The task is to find the biaxial strain in the (0001) plane at which Ta2C (CdI2 type) has a volume per atom of 13.38 Å³, within 0.04 Å³. Each trial is a PET-MAD-S 1.6 calculation in UPET. The calculations can be carried out only at the following settings: -2.4, -1.2, 0, +1.2 and +2.4 %.

A first calculation at 0 % yields 13.82 Å³.

Our value is too high at this stage. Since stretching a crystal usually gives it more volume, the next setting to try is -2.4 %, and it gives 13.39 Å³. We are within the tolerance, so the search is complete.